### Looking among crystals that contain aluminium for a given shear modulus

I look among 10 crystals that contain aluminium for one with a shear modulus of 102.33 GPa, to within 3.00 GPa. Each candidate is calculated in turn with PBEsol in Quantum ESPRESSO.

From earlier calculations I already have the formation energy of each candidate:

```
candidate	structure	formation energy (eV/atom)
Li2AlRu	F-43m	-0.1117
Al3PN2	I-4m2	-0.9522
ScAl2InN4	R-3m	-1.0788
YAlIn2N4	Cmmm	-0.6419
Al4RhIr3	Im-3m	-0.9667
Be2AlRh3	P-3m1	-0.7803
AlPt7	Fm-3m	-0.3436
Ta3AlC	Pm-3m	-0.1392
GaAlAs2	P-4m2	-0.3704
AlCuO2	P6_3/mmc	-2.1196
```

I go by a trend from earlier results for crystals that contain aluminium: the ones with a higher formation energy mostly have a lower shear modulus. The first crystal I calculate is Be2AlRh3, with a shear modulus of 116.08 GPa. The result is too high. Next is YAlIn2N4, with a formation energy of −0.6419 eV/atom, which is higher. It gives 102.76 GPa. This is the crystal sought. Search finished after two runs.